### Searching crystals of space group P-43m for a wanted effective electron mass

We look for an effective electron mass of 0.58 mₑ, to within 0.01 mₑ, among 9 crystals of space group P-43m, calculating the candidates one by one with PBEsol in FLEUR. The crystal structures had been relaxed with PBE before these calculations. Earlier calculations provide the minimum direct gap of every candidate. We collect them in the following table.

| candidate | minimum direct gap (eV) |
|---|---|
| Mg4ZrN4 | 2.7 |
| KLi7O4 | 3.9 |
| Na3LiI4 | 3.7 |
| Li7AgO4 | 2.5 |
| B4P3N | 0.5 |
| Na3LiBr4 | 4.1 |
| NaLi7O4 | 4.3 |
| Al4P3N | 0.5 |
| Al3InAs4 | 1.1 |

Among crystals of space group P-43m, a larger minimum direct gap has mostly gone together with a larger effective electron mass in earlier results. This helps us decide which candidate to try.

The first candidate is Al4P3N, and its effective electron mass comes out as 0.21 mₑ.

That is too low, so next comes a crystal with a larger minimum direct gap: KLi7O4, whose minimum direct gap is 3.9 eV. It gives 0.58 mₑ.

With this result inside the tolerance, the search has found its crystal after two runs.